## Adjustment of the volume per atom of MoS2 (3R-MoS2 type) through the pressure

Calculations with PBEsol, performed in the unnamed code, are used to find the pressure that brings the volume per atom of MoS2 (3R-MoS2 type) to 16.28 Å³ within 0.10 Å³. Runs can be carried out at -1, 0, 3, 15, 30, 50 and 100 GPa and at no other settings.

The search is started at 100 GPa, which yields 10.66 Å³. The last value was found to be too low. This points to the side of 30 GPa, because pressure lowers the volume per atom, and a value of 13.14 Å³ was obtained with that setting. The change moved the result towards the target without reaching it, so the setting is advanced further to 3 GPa. This gives 15.61 Å³.

A straight line through the last two results reaches the target at about −4.3 GPa. The nearest available setting, −1 GPa, gives 16.48 Å³. Assuming a linear dependence between the last two points, the target would be reached at about −0.1 GPa. At 0 GPa, the nearest setting available, 16.21 Å³ is obtained. Since the deviation from 16.28 Å³ is within the tolerance, this setting was accepted and the search was terminated after five runs.